**Minimum direct gap among crystals that contain tungsten**

The aim is to find, among 13 crystals that contain tungsten, one with a minimum direct gap of 2.770 eV within 0.080 eV. Candidates are calculated one after the other with vdW-DF-cx in SIESTA 5.4.2. Values of the formation energy for all candidates were available from earlier calculations and are collected below.

```
candidate   structure  formation energy (eV/atom)
WSiO5            I4mm                       -2.25
W3MoS8          P-6m2                       -1.05
Li2HfWO6           R3                       -2.78
WMoTe4          P-6m2                       -0.13
WTeSe           P-3m1                       -0.22
ZnWO4            P2/c                       -2.10
Li2WSnO6           R3                       -2.15
WMo2Te4Se2       P3m1                       -0.30
WMoTeSe3         P3m1                       -0.48
WS2          P6_3/mmc                       -1.03
Li2TiWO6           R3                       -2.69
HfWO5            I4mm                       -2.70
WTeSe          P6_3mc                       -0.22
```

The choice is guided by earlier results for crystals that contain tungsten, in which a higher formation energy mostly coincides with a smaller minimum direct gap.

1. A first calculation for WTeSe (P6_3mc) gives 1.319 eV.
2. The value is too low, so we turn to ZnWO4, whose formation energy is lower at -2.10 eV/atom. Its result is 2.804 eV.

With a result inside the tolerance, this is the crystal sought, found after two runs.